The goal is a crystal with a mean nearest-neighbour distance of 2.1819 Å, within 0.0300 Å, from a pool of 13 crystals that contain titanium. Calculations with PBEsol, run in GPAW, check the candidates one by one.

The mean atomic mass of every candidate is already known and listed below.

```json
[
  {"candidate": "TiVSi2", "structure": "P4/mmm", "mean atomic mass (u)": 38.74},
  {"candidate": "TiNbCN", "structure": "P3m1", "mean atomic mass (u)": 41.70},
  {"candidate": "Ti2SiGe3", "structure": "C2", "mean atomic mass (u)": 56.95},
  {"candidate": "TiAs", "structure": "P6_3/mmc", "mean atomic mass (u)": 61.39},
  {"candidate": "TiCo8W3", "structure": "P-4m2", "mean atomic mass (u)": 89.24},
  {"candidate": "HfTiO4", "structure": "P4/mmm", "mean atomic mass (u)": 48.39},
  {"candidate": "TiGeO4", "structure": "F-43m", "mean atomic mass (u)": 30.75},
  {"candidate": "TiZn2SnO6", "structure": "R3", "mean atomic mass (u)": 39.33},
  {"candidate": "TiPbSeO2", "structure": "P4/mmm", "mean atomic mass (u)": 73.21},
  {"candidate": "Zr2HfTiSi4", "structure": "Pm", "mean atomic mass (u)": 65.14},
  {"candidate": "TiTaV2Si4", "structure": "Pmm2", "mean atomic mass (u)": 55.38},
  {"candidate": "TiTaRu2", "structure": "P4/mmm", "mean atomic mass (u)": 107.74},
  {"candidate": "HfTi2GeO8", "structure": "Pm", "mean atomic mass (u)": 39.57}
]
```

Within crystals that contain titanium, earlier results link a higher mean atomic mass to a larger mean nearest-neighbour distance in most cases. That link steers the choice.

First up is Ti2SiGe3, which gives 2.5888 Å. The value is above the target, so the next choice is TiGeO4, with a lower mean atomic mass of 30.75 u, and it gives 1.7608 Å. If the last two results are joined by a straight line, the target falls at a mean atomic mass of roughly 44.07 u. Of the remaining crystals, TiNbCN (41.70 u) is nearest, and it yields 2.1889 Å. This crystal meets the target, and the search stops here.